This page tracks a search among 9 crystals of the NiAs type. The goal is a density of states at the Fermi level of 0.402 states/eV per atom, give or take 0.010 states/eV per atom. Candidates are calculated one by one with PBEsol in VASP 6.6.1.

The table below shows the volume per atom for each candidate. These values come from earlier calculations.

```
candidate	volume per atom (Å³)
MoP	14.2
AlP	15.9
LuSe	21.7
InSb	27.8
LuS	19.2
GeSn	23.8
GaAs	18.9
TaN	10.6
SiGe	17.6
```

We pick candidates using earlier results for crystals of the NiAs type. In that group, volumes per atom and densities of states at the Fermi level mostly rise together.

1. For SiGe, the first candidate, we get 0.354 states/eV per atom.
2. The value falls short. LuS has a larger volume per atom, namely 19.2 Å³. We calculate it and get 0.631 states/eV per atom.
3. A linear estimate from the last two points suggests a volume per atom near 17.9 Å³. The closest remaining crystal is GaAs, at 18.9 Å³. The result is 0.404 states/eV per atom.

This crystal matches the target within the tolerance. The search is done.